## The work function across films that contain nitrogen: locating a target value

Which of 11 films that contain nitrogen has a work function of 4.393 eV (tolerance 0.040 eV)? Candidates are evaluated sequentially with PBEsol in the unnamed plane-wave code. Previously calculated mean nearest-neighbour distances for all candidates are as follows.

| candidate | crystal structure | film | mean nearest-neighbour distance (Å) |
|---|---|---|---|
| VMoN2(11-20) | P-6m2 | 7.0 Å | 2.0139 |
| Hf2NbVN4(010) | Cm | 7.8 Å | 2.0530 |
| Th3Sc2N5(001) | – | 13 Å, Sc at the surface | 2.2483 |
| Hf2TiN3(100) | P2_1/m | 16.2 Å | 2.1247 |
| HfN(10-10) | NiAs type | 10.8 Å | 2.2114 |
| ThN(001) | – | 13 Å, Th at the surface | 2.4936 |
| Th3Ti2N5(001) | – | 13 Å, Ti at the surface | 2.1885 |
| Ta2CN(110) | Cmc2_1 | 12.4 Å | 2.1622 |
| Th3Zr2N5(001) | – | 13 Å, Zr at the surface | 2.3088 |
| HfTiNbN3(11-20) | P3m1 | 4.6 Å | 2.0918 |
| Hf2Ti2C3N(11-20) | R-3m | 7.9 Å | 2.1175 |

Previous results for films that contain nitrogen establish a tendency for the work function to be smaller where the mean nearest-neighbour distance is larger. The search makes use of this.

The search starts with ThN(001): 1.778 eV.

The value falls short of the target. Hf2NbVN4(010), whose mean nearest-neighbour distance is smaller at 2.0530 Å, is calculated next. It gives 3.671 eV.

The result is too low. Next is a crystal with a smaller mean nearest-neighbour distance: VMoN2(11-20), with 2.0139 Å. It gives 4.384 eV.

With this result, the crystal matching the target of 4.393 eV is found.